The question is which of 11 crystals that contain molybdenum has a mean nearest-neighbour distance of 2.03 Å, within 0.02 Å. The mean nearest-neighbour distance is calculated with PET-OMat-S in UPET, one candidate at a time. Already known for every crystal is the mean atomic mass, given in the table below.

```
candidate,structure,mean atomic mass (u)
MoC,zinc blende,54.0
WMo2,P-3m1,125.2
Ta5Mo3,P4/mmm,149.1
GaMo4Se8,F-43m,83.5
Hf2Fe8WMo,P3m1,90.3
CuRuMo2,P4mm,89.1
AlMo4C3,P6_3/mmc,55.9
Rh9Mo,P-6m2,102.2
Hf3MoSi4,Pm,93.0
AlMo3,Immm,78.7
Ni2CuMo,P-6m2,69.2
```

To pick the next candidate, it helps that earlier results for crystals that contain molybdenum show the mean nearest-neighbour distance mostly rising with the mean atomic mass: a higher mean atomic mass tends to mean a larger mean nearest-neighbour distance.

First up is AlMo4C3, which gives 2.21 Å. With the last result too high, MoC follows (mean atomic mass 54.0 u, which is lower), and it gives 2.03 Å. With that, the search is over, since this crystal meets the target within tolerance.